Target: a density of 3.033 g/cm³ for Mg3B2O6 (Pnnm), within 0.007 g/cm³. Setting varied: biaxial strain in the (010) plane. Method: PET-MAD-S 1.6 in UPET 0.3.1. The data set covers -1.5, -0.75, 0, +0.75 and +1.5 % and no other settings.

The first run, at 0 %, gives 3.104 g/cm³. The current value is too high. The next setting is +0.75 %, because stretching a crystal usually lowers its density. The result is 3.070 g/cm³.

A linear estimate from the last two runs gives about +1.57 %. We run at the nearest setting, +1.5 %, and get 3.036 g/cm³. This matches the target of 3.033 g/cm³ within the tolerance. The search stops after three runs.

The following table gives every run in order.

```
strain (%)  density (g/cm³)
0                     3.104
0.75                  3.070
1.5                   3.036
```